The aim is to identify the biaxial strain in the (110) plane for which Pb5Te2SeS2 (I4mm) exhibits a band gap of 0.840 eV within 0.004 eV. The calculations employ r2SCAN as implemented in VASP 6.6.1. In the present work, only the settings 0, +0.8, +1.6 and +2.4 % were accessible to calculation.

We begin at 0 %, which gives 0.780 eV. A result that is too low at the outermost setting leaves only one direction open. The subsequent run therefore used +1.6 %, for which the value was 0.842 eV. This value lies within the tolerance, and the search therefore ends after two runs.